## Finding the share of Si replaced by Pb that gives LaZn3Si2 (P6/mmm) the wanted volume per atom

At which share of Si replaced by Pb does the volume per atom of LaZn3Si2 (P6/mmm) reach 23.500 Å³, within 0.300 Å³? I answer this question with PET-OMat-S calculations in UPET. I can only run the calculation at the following settings: 0, 25, 50, 75 and 100 %.

A run at 0 % comes first, and it yields 18.576 Å³. My first run used a setting at the end of the range, and its value came out too low. Only settings on one side remain, so I try 50 % next, which gives 21.821 Å³. The linear estimate from the last two runs puts the target at about 76 %. The nearest setting I can use is 75 %, and there I get 23.327 Å³. This result lies within the tolerance of the target value, so no further run is needed.